Target: a volume per atom of 11.670 Å³ ± 0.010 Å³ for Fe3PO7 (R3m). Setting varied: biaxial strain in the (0001) plane. Method: PBEsol in the unnamed code. Runs are available only at -2.25, -1.5, -0.75 and 0 %.

Run 1 at 0 %: 11.753 Å³.

The result so far is too high. Since stretching a crystal usually gives it more volume, the next run uses -1.5 %, which gives 11.576 Å³.

A straight line through the last two runs reaches the target at about -0.70 %. The nearest available setting, -0.75 %, gives 11.665 Å³.

The value falls inside the tolerance, and the search ends here.